Tuning the biaxial strain in the (11-20) plane to reach a chosen strain normal to the plane in Zn6Hg2SeS7 (P3m1)

The goal is a strain normal to the plane of 1.6 % for Zn6Hg2SeS7 (P3m1), within 0.2 %. We look for the biaxial strain in the (11-20) plane that gives it. The runs use Stillinger-Weber in LAMMPS 22 Jul 2025. The catch is that runs exist for -2, -1, +1 and +2 % and for nothing in between.

The search begins at +2 %, which gives -2.3 %.

The value came out too low. What we know is that a crystal that is stretched in a plane usually gets thinner across it. So +1 % is the sensible next step. It gives -1.1 %.

From a straight line through the last two runs, the target sits at roughly -1.3 %. Running at -1 %, the closest option, gives 1.0 %.

Use the last two points for a linear estimate. That gives about -1.6 %. The available setting nearest to it is -2 %, with 2.0 %.

The target 1.6 % is between two neighbouring settings, -2 % and -1 %. Each result is outside the tolerance. The closer of the two is -2 %, which gives 2.0 %. If we connect the two results with a straight line, it reaches the target at about -1.6 %.